### Which of the crystals that contain ruthenium meets the mean nearest-neighbour distance requirement

Out of 13 crystals that contain ruthenium, one with a mean nearest-neighbour distance of 2.68 Å is wanted, within 0.02 Å. The mean nearest-neighbour distance of each candidate is calculated separately, with PBEsol in VASP.

The known mean atomic mass of all candidates is listed below.

| candidate | mean atomic mass (u) |
|---|---|
| RuN (zinc blende) | 57.54 |
| NbRu (Cmmm) | 96.99 |
| Ti2NbRu3 (P4/mmm) | 81.97 |
| Ru2SiGe (P2_1/m) | 75.71 |
| RuMoCN (P-6m2) | 55.76 |
| TaRuP (half-Heusler) | 104.33 |
| Ca2ZrRuO6 (P4/mmm) | 36.84 |
| BaSrRu2O6 (Amm2) | 52.31 |
| Ni5Ru3Si2Ge2 (P3m1) | 66.51 |
| MnRuGe (P6_3/mmc) | 76.21 |
| Al8CuIr2Ru (Cmmm) | 63.74 |
| IrRu (P4/mmm) | 146.64 |
| Mn2PdRu (P4/mmm) | 79.34 |

In earlier results for crystals that contain ruthenium, the mean atomic mass and the mean nearest-neighbour distance mostly rise together, so that a higher mean atomic mass tends to mean a larger mean nearest-neighbour distance. The candidates are picked with this in mind. Starting with NbRu, the calculated mean nearest-neighbour distance is 2.64 Å. Since the value is too low, the next choice is TaRuP, with a higher mean atomic mass of 104.33 u. The result is 2.51 Å. With TaRuP, the value moved away from the target despite the rule of thumb, so the mean atomic mass is not the whole story. The search carries on from here. Since the value is too low, the next choice is IrRu, with a higher mean atomic mass of 146.64 u. The result is 2.68 Å. That value is close enough to 2.68 Å, so this crystal is the one sought, found after three runs.